Here the task is to find the pressure that brings the volume per atom of YAlIn2N4 (I4/mmm) to 12.374 Å³, with a tolerance of 0.030 Å³. The runs are done with PBE in the unnamed code. I can only run the calculation at 0, 2, 4 and 8 GPa, so I will restrict the search to these settings.

At 0 GPa I obtain 12.518 Å³. I have a value that is too high. Because pressure lowers the volume per atom, the next setting to try is 2 GPa, and it yields 12.371 Å³. This is near enough to 12.374 Å³, and the search is finished. Interpolated between the runs, the setting for exactly 12.374 Å³ comes to about 1.96 GPa.